**Finding the pressure that gives In2AsP (P-4m2) a target mean nearest-neighbour distance**

At which pressure does In2AsP (P-4m2) attain a mean nearest-neighbour distance of 2.595 Å, within 0.003 Å? PBE calculations in GPAW address this. We considered exclusively the values 0, 1, 2 and 4 GPa.

Starting from 0 GPa, the result is 2.610 Å. Because pressure usually brings the atoms closer together, a result that is too high points to 1 GPa as the next setting. This run gives 2.594 Å. The result agrees with the target of 2.595 Å within the tolerance, and the search is complete. By interpolation, a value of exactly 2.595 Å lies at about 0.94 GPa.